From 12 crystals of space group I-4m2 that contain lead, a crystal is to be identified whose mean nearest-neighbour distance is 2.86 Å, within 0.02 Å. The mean nearest-neighbour distance is obtained one candidate at a time from PET-MAD-S 1.6 calculations in UPET.

The following table gives the mean atomic mass of all candidates, as known beforehand.

| candidate | mean atomic mass (u) |
|---|---|
| Ge5Pb | 95.1 |
| Hg3Pb2Te5 | 165.4 |
| ZnPb2Te3 | 143.8 |
| Hg3Pb2S5 | 117.6 |
| PbBi2Te2S2 | 134.9 |
| Si2Ge3Pb | 80.2 |
| Cd2PbS3 | 88.0 |
| GePb | 139.9 |
| Sn4Pb | 136.4 |
| Si3Ge5Pb2 | 86.2 |
| SiPb | 117.6 |
| MgPb4Te3Se2 | 139.4 |

Among crystals of space group I-4m2 that contain lead, a higher mean atomic mass has in earlier results mostly gone with a larger mean nearest-neighbour distance, and the search is guided accordingly.

The first candidate is Si2Ge3Pb, whose mean nearest-neighbour distance comes out as 2.48 Å. The result lies below the target. The next choice is therefore Sn4Pb, whose mean atomic mass of 136.4 u is higher. Its result is 2.87 Å. This lies within the tolerance, and the crystal is accordingly the one sought.